The pressure required for the lattice parameter a of In2GeS4 (I-4m2) to reach 5.35 Å, within a tolerance of 0.01 Å, is located by a series of r2SCAN runs in VASP. The search was confined to the discrete settings 0, 2, 4 and 8 GPa.

The search is started at 0 GPa, where 5.41 Å is obtained. The current value was too high. Given that pressure usually shortens the lattice parameters, a run at 2 GPa was carried out, and 5.35 Å was found. The tolerance is therefore satisfied, and the search was completed after two runs.